Crystals of space group R-3m: identification of a crystal with a target maximum zone-centre phonon frequency without LO shift

Among 11 crystals of space group R-3m, one with a maximum zone-centre phonon frequency without LO shift of 2028.0 cm⁻¹ (tolerance 70.0 cm⁻¹) is sought. Each candidate is calculated in turn at the optB88-vdW level in SIESTA. For all candidates the mean atomic mass is available in advance:

```json
[
  {"candidate": "SnCN2", "mean atomic mass (u)": 39.68},
  {"candidate": "ZnGeN2", "mean atomic mass (u)": 41.51},
  {"candidate": "SrCN2", "mean atomic mass (u)": 31.91},
  {"candidate": "ZnSnN2", "mean atomic mass (u)": 53.03},
  {"candidate": "GeBi2Te4", "mean atomic mass (u)": 143.00},
  {"candidate": "GaInN2", "mean atomic mass (u)": 53.14},
  {"candidate": "HfIN", "mean atomic mass (u)": 106.47},
  {"candidate": "AlCu2Ag", "mean atomic mass (u)": 65.49},
  {"candidate": "CaCN2", "mean atomic mass (u)": 20.03},
  {"candidate": "ZnSiN2", "mean atomic mass (u)": 30.37},
  {"candidate": "SrCaF4", "mean atomic mass (u)": 33.95}
]
```

For crystals of space group R-3m, earlier results indicate that a higher mean atomic mass mostly goes with a lower maximum zone-centre phonon frequency without LO shift. The next candidate is chosen on this basis.

1. The search starts with ZnGeN2, which gives 611.0 cm⁻¹.
2. The result falls short of the target. The next candidate has a lower mean atomic mass: CaCN2 (20.03 u), which gives 2011.8 cm⁻¹.

This crystal is the one sought, and the search ends.